### Locating a target minimum direct gap within a set of crystals that contain nitrogen

The aim was to identify, among 11 crystals that contain nitrogen, a crystal whose minimum direct gap is 3.3 eV to within 0.1 eV, with each candidate calculated in turn by PBE0@PBE in GPAW 26.7.0. Prior to these calculations, all structures were relaxed with PBE.

The table below gives the known mean atomic mass for all candidates.

| candidate | structure | mean atomic mass (u) |
|---|---|---|
| Zr3Si3N8 | R3 | 33.57 |
| AlIn2N3 | P-3m1 | 49.77 |
| Li2SnN2 | P-3m1 | 32.12 |
| NaAuC2N2 | R-3 | 45.33 |
| SiGe3N4O2 | P1 | 33.40 |
| Li2CN2 | I4/mmm | 10.78 |
| AlGa2N3 | Cc | 34.74 |
| YGaN2 | Cm | 46.66 |
| Ge3N4 | I-43d | 39.13 |
| SiGeN2O | Cc | 28.95 |
| Si3Ge3N8 | P-6 | 29.59 |

In earlier results for crystals that contain nitrogen, crystals with a higher mean atomic mass mostly had a smaller minimum direct gap, which guides the selection here.

1. The first candidate is AlGa2N3, with a calculated minimum direct gap of 4.2 eV.
2. Being too high, this led us to a candidate with a higher mean atomic mass, namely NaAuC2N2 (45.33 u), for which the calculation gives 3.3 eV.

Since this lies within the tolerance, this crystal is the one that was looked for, and two runs were needed in all.